### Al2GaSb3 (P3m1): density as controlled by biaxial strain in the (10-10) plane

The aim is to find the biaxial strain in the (10-10) plane at which Al2GaSb3 (P3m1) has a density of 4.352 g/cm³ (tolerance 0.007 g/cm³). Calculations were run with PBE+SOC in the unnamed plane-wave code. The available settings are limited to 0, +0.8, +1.6 and +2.4 %.

A first calculation at +1.6 % returns 4.397 g/cm³. The value so far is too high. Since stretching a crystal usually lowers its density, the next run used +2.4 %, which gave 4.347 g/cm³. This meets the target within the tolerance, and the search finished after two runs. Between the runs, an interpolated estimate for exactly 4.352 g/cm³ is +2.320 %.